To find out which share of La replaced by Bi gives LaInO3 (Pnma) a mean nearest-neighbour distance of 2.1855 Å, within 0.0003 Å, we carry out a series of PBEsol calculations in VASP. Calculations are available only at the following settings: 0, 25, 50, 75 and 100 %.

Starting at 75 %, the result is 2.1862 Å.

The value is too high, and the direction to move is not yet known, so a second run follows at 25 %. It yields 2.1993 Å.

That moved away from the target. The next run is therefore on the other side, at 100 %, and gives 2.1846 Å.

The search ends without a match. The target of 2.1855 Å lies between the results for 75 % and 100 %, two neighbouring settings, yet neither is close enough. Of the two, 75 % comes nearest, with 2.1862 Å. Interpolating linearly between them places the target at roughly 86 %.